## Finding the strain along [11-20] under uniaxial stress that gives Zr2SiGeO8 (P3) a chosen uniaxial stress

The aim is to find the strain along [11-20] under uniaxial stress at which the uniaxial stress of Zr2SiGeO8 (P3) reaches 0.628 GPa, within 0.070 GPa. Calculations with rigid-ion Morse in LAMMPS 22 Jul 2025 answer this. The available runs cover the settings -1.5, -0.75, +0.75 and +1.5 %. No other setting can be run.

A first calculation is made at −1.5 %. It yields −0.639 GPa. The value obtained so far was too low. It is known that more stretching needs more tensile stress. The next run therefore used +0.75 %, on the side this points to. It gave 0.330 GPa. A linear estimate from the last two results points to about +1.44 %. The run at +1.5 %, the closest available setting, gives 0.675 GPa. With this result, the target of 0.628 GPa is met within the tolerance. The search is complete.